The target was a maximum zone-centre phonon frequency without LO shift of 808.4 cm⁻¹ for TeO3 (R-3c), within 0.5 cm⁻¹, reached by varying the biaxial strain in the (0001) plane. The calculations used PBEsol in VASP 6.6.1. Runs were possible only at -4.5, -3, -1.5 and 0 %.

The first run, at 0 %, gave 797.4 cm⁻¹. An initial value below the target, obtained at the limit of the range, left settings on only one side to try. Next was -3 %: 803.7 cm⁻¹. A straight line through the two latest runs gave about -5.2 % for the target, so the next run was at -4.5 %, the closest available. It gave 808.2 cm⁻¹. This was close enough to 808.4 cm⁻¹ to end the search. In total it took three runs.